For MoS2 (3R-MoS2 type), I searched for the isotropic strain that gives a minimum direct gap of 1.88 eV within 0.01 eV, using calculations with PBE+D3(BJ) in the unnamed plane-wave code. Only -2.53, -1.37, -1 and 0 % could be used as settings in my runs.

The first calculation was at -2.53 %, and the result was 2.05 eV.

Since I had started at one end of the range and the result was too high, I could only move in one direction. I chose -1.37 % next, and it gave 1.92 eV.

A linear estimate from the last two runs put the target at about -1.01 %. I could not use that value exactly, so I ran -1 % instead and obtained 1.88 eV.

That is close enough to the target of 1.88 eV, and the search ended after three runs.